The task in this exercise is to find the pressure that brings the density of V8CN (P4/mmm) to 5.919 g/cm³, to within 0.010 g/cm³, using PBE as implemented in VASP 6.6.1. Calculations are available only at the following settings: 0, 3, 6 and 9 GPa.

We begin at 0 GPa and obtain 5.844 g/cm³. Recall that pressure raises the density. The value so far being too low, the next run takes 3 GPa, and the result is 5.923 g/cm³. With this result inside the tolerance, the search ends after two runs.